**Screening crystals that contain indium by mean nearest-neighbour distance**

Target: a mean nearest-neighbour distance of 2.18 Å, tolerance 0.04 Å, among 11 crystals that contain indium. The calculations use PBEsol in GPAW 26.7.0 and treat one candidate at a time. The mean atomic mass of each candidate, known beforehand, appears below.

| candidate | structure | mean atomic mass (u) |
|---|---|---|
| AlInHgTe4 | I-4 | 122 |
| InBSbP | P3m1 | 70 |
| In3AsP2 | I4/mmm | 80 |
| GaIn3Te3Se | P1 | 109 |
| AlIn2N3 | P-3m1 | 50 |
| AlInTl2Se4 | I-42m | 108 |
| InP | WC type | 73 |
| AlGa6InN8 | P-42m | 42 |
| In2Ag | I4/mmm | 113 |
| ScIn2Cu3O6 | C2/m | 47 |
| AlIn5As2P4 | Cm | 73 |

In crystals that contain indium, a higher mean atomic mass usually comes with a larger mean nearest-neighbour distance, according to earlier results. The search relies on this.

The first candidate is InP, with a mean nearest-neighbour distance of 2.76 Å. The result exceeds the target. We move to a lower mean atomic mass and pick AlGa6InN8 (42 u), which gives 1.96 Å. A linear estimate points to a mean atomic mass of roughly 51 u. The closest remaining candidate is AlIn2N3, with 50 u. It yields 2.20 Å. This is the crystal sought. The search takes three runs in all.